## Finding the share of Te replaced by P at which AuTe2I (Pmma) reaches a target density

This search varies the share of Te replaced by P for AuTe2I (Pmma) until its density comes within 0.06 g/cm³ of 6.21 g/cm³. Each run uses PBE in VASP. Runs are possible only at 0, 25, 50, 75 and 100 %.

A run at 25 % opens the search with 7.19 g/cm³. That is too high. One run does not show which way to go, so a second run follows at 75 %. It gives 6.31 g/cm³.

The last step went the right way but not far enough, so the next run goes on to 100 %. It gives 6.17 g/cm³. That is within the tolerance. The search ends after three runs. Interpolation between the runs gives about 92.9 % for exactly 6.21 g/cm³.

All runs described above appear here in the order of their execution.

```
share replaced (%)  density (g/cm³)
25                             7.19
75                             6.31
100                            6.17
```